The aim was to find the strain along [111] under uniaxial stress at which Y3Ni6Si2 (Im-3m) attained a volume per atom of 15.62 Å³ within 0.01 Å³. Calculations were performed with PBE in Quantum ESPRESSO. Only the settings -1.2, 0, +1.2 and +2.4 % were available for the calculations.

The first run, at +1.2 %, gave 15.54 Å³. The value obtained so far was too low. Since stretching a crystal usually gives it more volume, the search moved to +2.4 %, which gave 15.62 Å³. This met the target of 15.62 Å³ within the tolerance, completing the search after two runs.